Finding a crystal with a target mean nearest-neighbour distance among crystals of space group Amm2

Using Quantum ESPRESSO with PBE, we calculate the mean nearest-neighbour distance of 14 crystals of space group Amm2 one by one until one comes to 2.0682 Å, within 0.0500 Å.

The mean atomic masses of the candidates, known in advance, are:

| candidate | mean atomic mass (u) |
|---|---|
| Ga3InSb2As2 | 89.67 |
| Nb3CN2 | 53.12 |
| Al3B5C | 16.33 |
| Li5PS4Cl2 | 22.07 |
| Ta2Nb3C2N3 | 70.67 |
| Sr2Zr2P3Cl3 | 55.70 |
| La2CdPb | 149.36 |
| HfSnPb2O6 | 80.76 |
| BaSrPb2 | 159.84 |
| CaMgTi4O8 | 27.42 |
| K4BiSbO5 | 51.56 |
| Mn2SeSO8 | 29.07 |
| NbWO5 | 50.96 |
| Al3BSb2As2 | 60.64 |

Earlier results for crystals of space group Amm2 show that those with a higher mean atomic mass mostly have a larger mean nearest-neighbour distance. This guides the choice of candidates. The calculation for NbWO5, the first candidate, yields a mean nearest-neighbour distance of 1.9279 Å. Since the value is below the target, we turn to Al3BSb2As2, with a higher mean atomic mass of 60.64 u. It returns 2.3936 Å. A linear estimate from the last two results gives a mean atomic mass of about 53.88 u. The closest remaining candidate is Nb3CN2, at 53.12 u, which yields 2.0984 Å. This is within the tolerance, so this crystal is the one sought.